The search covers 9 crystals with the cubic perovskite structure for a maximum zone-centre phonon frequency without LO shift of 568.9 cm⁻¹, within 20.0 cm⁻¹. Each candidate is run separately with PBE in GPAW 26.7.0.

The table lists the volume per atom of each candidate, as known from earlier calculations.

| candidate | volume per atom (Å³) |
|---|---|
| CsPbF3 | 23.47 |
| SrTiO3 | 12.26 |
| SrZrO3 | 14.45 |
| TlSnF3 | 20.83 |
| YAlO3 | 10.28 |
| LaAlO3 | 11.14 |
| TiGeO3 | 11.70 |
| CsSnF3 | 22.03 |
| RbSnF3 | 21.19 |

The choice is guided by earlier results for crystals with the cubic perovskite structure: a larger volume per atom has mostly come with a lower maximum zone-centre phonon frequency without LO shift.

1. The search starts with CsSnF3, which gives 110.4 cm⁻¹.
2. Since the result falls short of the target, the next candidate is chosen with a smaller volume per atom. This is SrTiO3, with a volume per atom of 12.26 Å³, and its calculation yields 510.5 cm⁻¹.
3. A straight line through the last two results puts the target at a volume per atom of about 10.83 Å³. Of those left, LaAlO3 comes nearest (11.14 Å³) and gives 648.1 cm⁻¹.
4. The linear estimate from the last two results is a volume per atom of about 11.78 Å³. The closest remaining candidate is TiGeO3, at 11.70 Å³: 548.3 cm⁻¹.

Search closed without a match. The results so far and the search rule place the wanted crystal at a volume per atom between 11.14 Å³ and 11.70 Å³, but none of the untried candidates falls in that range. The closest result was that of TiGeO3, at 548.3 cm⁻¹.